Setting the volume per atom of GeS (rock salt) by adjustment of the pressure

For GeS (rock salt), the aim is a volume per atom of 17.828 Å³, within 0.080 Å³, and the quantity to be varied is the pressure. The calculations were carried out at the r2SCAN level in GPAW 26.7.0. Calculations are, however, available only at 0, 2.5, 5 and 7.5 GPa, so the answer must be drawn from these settings alone.

We begin at 0 GPa, which gives 19.468 Å³. It is known that pressure lowers the volume per atom. As the result obtained so far is too high, the search moves accordingly to 5 GPa, where the value is 18.266 Å³. On a linear estimate, the target should be met at approximately 6.8 GPa. The closest setting on offer is 7.5 GPa, and there the result is 17.782 Å³. As this is within the tolerance of the target, the search is complete, having required three runs in all.

A complete record of the runs, in the order made, is given in the table below.

```
pressure (GPa)  volume per atom (Å³)
0                             19.468
5                             18.266
7.5                           17.782
```